# Data on GaBP2 (R3m): volume per atom versus biaxial strain in the (0001) plane

At which biaxial strain in the (0001) plane does the volume per atom of GaBP2 (R3m) come to 16.28 Å³, within 0.04 Å³? The question was answered with PBE calculations carried out in VASP. Runs are available at -1.6, -0.8, 0, +0.8 and +1.6 % and at no other settings, which means the setting in question can only be one of these.

Starting at 0 %, the calculation gives 16.09 Å³.

It is known that stretching a crystal usually gives it more volume. With the current value too low, this pointed the search toward +0.8 %, and the run there gave 16.30 Å³. This lies within the tolerance, so the search ends here after two runs.